Which of the crystals of space group P-4m2 has the wanted minimum direct gap

The task is to find, among 13 crystals of space group P-4m2, one whose minimum direct gap equals 0.77 eV within 0.10 eV. Calculations with PBEsol in ABINIT are done one candidate at a time.

We begin with known results. Earlier calculations provide the mean nearest-neighbour distance of each candidate, as listed below.

| candidate | mean nearest-neighbour distance (Å) |
|---|---|
| Cs2Ge2I3Cl3 | 2.961 |
| MgHgS2 | 2.473 |
| Y2AlInN4 | 2.116 |
| GaIn3P4 | 2.483 |
| KLiH2S2 | 1.885 |
| NbInO4 | 2.018 |
| AlBP2 | 2.110 |
| ZrHfO4 | 2.067 |
| ZrHfS4 | 2.526 |
| NbAlO4 | 1.900 |
| Si5Ge3 | 2.382 |
| AlIn3P4 | 2.483 |
| NbGaO4 | 1.925 |

Among crystals of space group P-4m2, a larger mean nearest-neighbour distance mostly goes with a smaller minimum direct gap. We use this to guide the search. The search starts with KLiH2S2, which gives 2.99 eV. The result lies above the target. We therefore turn to a crystal with a larger mean nearest-neighbour distance: GaIn3P4, at 2.483 Å. Its value is 0.69 eV. With this result the target is met. The search ends here.